**A wanted minimum direct gap among crystals of space group I-4 that contain oxygen**

Among 9 crystals of space group I-4 that contain oxygen, we seek one whose minimum direct gap is 5.9 eV, to within 0.2 eV. Runs in VASP 6.6.1 with HSE06 give the minimum direct gap candidate by candidate. These calculations use structures relaxed earlier with PBEsol. The mean atomic mass of every candidate is already known:

```
candidate,mean atomic mass (u)
BeSO4,18
BaSrW2O8,60
SiGeSn2O8,39
ScHf2TaO8,59
MgSO4,20
LiAuRe2O8,59
CdSO4,35
BaSrHfTiO6,55
CuAuRe2O8,63
```

Earlier results for crystals of space group I-4 that contain oxygen show a trend: as the mean atomic mass grows, the minimum direct gap mostly falls. This trend steers the choice of the next candidate.

For SiGeSn2O8, the first candidate, the calculation gives 3.4 eV.

Since the value is too low, we choose MgSO4, whose mean atomic mass is lower at 20 u. Its result is 7.4 eV.

Since the value is too high, we choose CdSO4, whose mean atomic mass is higher at 35 u. Its result is 6.0 eV.

That is within the tolerance, so this crystal is the one sought. The search stops here.